**Finding the biaxial strain in the (001) plane that gives HfTiSi2 (Pmc2_1) the volume per atom I want**

The question is at which biaxial strain in the (001) plane the volume per atom of HfTiSi2 (Pmc2_1) reaches 16.08 Å³, within 0.01 Å³, and CHGNet 0.3.0 calculations in the chgnet package are used to find it. The choice is restricted to -1.5, -0.75, 0, +0.75 and +1.5 %, since those are the only settings at which runs can be made.

Starting at 0 %, the calculation yields 16.16 Å³. Because stretching a crystal usually gives it more volume, a result that is too high points toward -0.75 %. Running that setting gives 16.08 Å³. The result is within the tolerance, which ends the search after two runs.